The question is at which share of O replaced by N the distance to the site's neighbours of BaSrTi2O6 (Cm) reaches 1.896 Å, within 0.002 Å, and PET-OMat-S calculations in UPET are used to find it. The choice is restricted to 0, 4.17, 8.33 and 16.67 %, since those are the only settings at which runs can be made.

The search begins at 16.67 %, which gives 2.071 Å. The first run used the setting at the very end of the range, and its result was too high, so the search continued with the settings on the only side left, beginning with 8.33 %. It gave 2.041 Å. The direction was right, but the step was too small. Going further, to 4.17 %, yields 1.902 Å. The change was in the right direction, though not enough of it, so the next run continues to 0 %. The result is 1.897 Å. That meets the target within the tolerance, so we can stop here.

All of the runs mentioned so far are collected below, in the order in which they were made.

```
share replaced (%)  mean distance to neighbours (Å)
16.67                                         2.071
8.33                                          2.041
4.17                                          1.902
0                                             1.897
```